It was to be found which of 10 crystals that contain nickel reaches a volume per atom of 13.221 Å³, within 0.300 Å³. For this, the candidates were calculated one at a time with PBEsol, using GPAW 26.7.0. Below, each candidate is given with its mean atomic mass, which was known in advance.

| candidate | mean atomic mass (u) |
|---|---|
| Ni2AgSn (Pmm2) | 86.0 |
| AlNi2Ag (Heusler) | 63.1 |
| NiAg (CsCl type) | 83.3 |
| Al2NiRu (Heusler) | 53.4 |
| Ni3Sn4 (C2/m) | 93.0 |
| CrFeNi2 (P4mm) | 56.3 |
| Co9Ni2Pt (P4/mmm) | 70.2 |
| HfNi2 (cubic Laves) | 98.6 |
| CoNiTe4 (P-3m1) | 104.7 |
| Sr2FeNiO6 (P4/mmm) | 38.6 |

In the search, use was made of earlier results for crystals that contain nickel, which show that a larger volume per atom is mostly found together with a higher mean atomic mass. The first candidate taken was Sr2FeNiO6, and its volume per atom came out as 10.858 Å³. Too low, so the search moved to a higher mean atomic mass, choosing Al2NiRu at 53.4 u. It gave 12.512 Å³. A linear estimate from the last two results places the target at a mean atomic mass of about 59.7 u. The nearest remaining candidate is AlNi2Ag, at 63.1 u, which gave 12.658 Å³. By a linear estimate through the last two results, the target lies at a mean atomic mass of about 100.5 u. Among the remaining candidates, HfNi2 is closest, at 98.6 u, and gave 13.330 Å³. The tolerance is met, so this is the crystal that was being looked for.